The question is which of 11 crystals that contain aluminium has a band gap of 1.62 eV, to within 0.04 eV. The band gap is calculated for one candidate at a time with HSE06@PBE in GPAW. Before these calculations, all structures were relaxed with r2SCAN. The mean atomic mass is available for all the candidates, as follows.

| candidate | structure | mean atomic mass (u) |
|---|---|---|
| Al3Ga2P5 | Cm | 38 |
| Al8As5P3 | Amm2 | 43 |
| AlGa2As3 | I-4m2 | 65 |
| InAlN2 | Pna2_1 | 42 |
| YAlP2 | P3m1 | 44 |
| Al5AsP4 | I-4 | 33 |
| BaAlBO3F2 | P-62c | 33 |
| Al4AsP3 | Cm | 34 |
| Al2B3As5 | C2 | 46 |
| AlAs | zinc blende | 51 |
| GaAlAs2 | P1 | 62 |

Earlier results for crystals that contain aluminium show that those with a higher mean atomic mass mostly have a smaller band gap, which guides the choice here.

1. We begin with AlAs. Its band gap is calculated as 2.09 eV.
2. Too high. Moving to a higher mean atomic mass, we try GaAlAs2 (62 u), which gives 1.77 eV.
3. As the result is above the target, the next candidate should have a higher mean atomic mass. AlGa2As3, at 65 u, comes out at 1.63 eV.

That matches the target of 1.62 eV. Search closed after three runs.